## Finding the biaxial strain in its plane at which Ga4TeSeS2 (single layer) reaches a target minimum direct gap

We determine at what biaxial strain in its plane the minimum direct gap of Ga4TeSeS2 (single layer) comes to 1.822 eV within a tolerance of 0.004 eV. The calculations are carried out with r2SCAN in VASP. Runs are available at 0, +1, +2 and +4 % and at no other setting.

A first calculation at 0 % gives a value of 1.832 eV.
With the first run placed at the outermost setting and its result above the target, every remaining candidate lies on one side. The next step is +2 %, and it gives 1.804 eV.
The linear estimate from the last two runs places the target at roughly +0.7 %, so the next run is made at +1 %, the nearest setting available. It gives 1.820 eV.
With this value inside the tolerance, the search is complete after three runs.